The aim is to find the shear strain between [001] and [010] at which the band gap of Al2Ga2SbAs3 (Fmm2) reaches 0.541 eV, within 0.010 eV. This is determined by calculations with WC in SIESTA 5.4.2. Prior to these calculations, the structures were relaxed with PBEsol. Calculations are available only at the following settings: 0, +1.8, +3.6 and +5.4 %.

At 0 %, the first run yields 0.673 eV. The first run used the extreme setting at one end of the available range, and its value was already too high. Only settings on one side of it could therefore bring the value down, and the next run used +3.6 %, which gave 0.544 eV. This lies within the tolerance of the target value, and the search ends here.